The task is to find, among 8 crystals of three elements, one with a band gap of 1.943 eV to within 0.100 eV. I run GLLB-SC in GPAW 26.7.0 for one candidate after another. I took the structures from an earlier relaxation with PBEsol.

The mean atomic mass of all candidates is known beforehand. It is given in the following table.

```
candidate         mean atomic mass (u)
HfSi5N8 (Pm)                      30.8
Hf2Si3C5 (P3m1)                   50.1
K3BrO (Pm-3m)                     42.6
Si3GeO8 (Pmmm)                    23.7
MgSnO3 (R32)                      38.2
ZnAl2S4 (spinel)                  35.4
KNa2Sb (Heusler)                  51.7
Sr3AsN (Pm-3m)                    70.4
```

The choice follows what earlier results show for crystals of three elements, namely that the band gap tends to fall as the mean atomic mass rises. The search begins with Hf2Si3C5. Its band gap is 2.211 eV. That is too high, so I take a crystal with a higher mean atomic mass next: KNa2Sb, whose mean atomic mass is 51.7 u. It gives 2.527 eV. The result for KNa2Sb moved away from the target, against the rule of thumb, so the mean atomic mass is not all that counts. I continue the search. Since the result exceeds the target, the next candidate has a higher mean atomic mass. This is Sr3AsN (70.4 u), which gives 2.000 eV. This crystal meets the target, and I end the search.